Searching crystals of space group P-6m2 for a given minimum optical phonon frequency

The search covers 10 crystals of space group P-6m2. Target: a minimum optical phonon frequency of 42.0 cm⁻¹, within 3.0 cm⁻¹. Each candidate is calculated in turn, with PET-OMAD-S in UPET 0.3.1.

The bulk modulus of every candidate is known from earlier calculations. It is listed below.

| candidate | bulk modulus (GPa) |
|---|---|
| InCuAg2 | 95 |
| CuRh3 | 249 |
| SiGe | 75 |
| Al2CuPt | 125 |
| TiNb2N3 | 282 |
| KSn2AsBr2 | 31 |
| CsSr2AsI2 | 21 |
| TiTaAg2 | 137 |
| TiMo3N4 | 317 |
| Ag6RhIr | 148 |

Among crystals of space group P-6m2, a higher bulk modulus mostly goes with a higher minimum optical phonon frequency. Earlier results show this. The choice of candidate follows it.

1. First up: TiMo3N4, with a calculated minimum optical phonon frequency of 120.2 cm⁻¹.
2. Too high. InCuAg2, with a lower bulk modulus of 95 GPa, comes next. It yields 66.4 cm⁻¹.
3. The result exceeds the target. So the search moves to a lower bulk modulus, picking CsSr2AsI2 (21 GPa). The result is 41.9 cm⁻¹.

This crystal fits the requirement. No further candidates are needed.